### Tuning the minimum direct gap of ScAlInN3 (P3m1) by adjusting the shear strain between [1-100] and [0001]

Calculations with PBE, run in VASP, are used to find the shear strain between [1-100] and [0001] that brings the minimum direct gap of ScAlInN3 (P3m1) to 1.46 eV, allowing 0.01 eV either way. The choice is limited, as the calculations can be carried out only at 0, +1.8, +3.6 and +5.4 %.

The opening run is made at 0 % and returns 1.55 eV. The search began at an extreme setting, and the result came out too high. That leaves settings on one side only. Trying +3.6 % next gives 1.46 eV. That is within the tolerance, so the search stops here.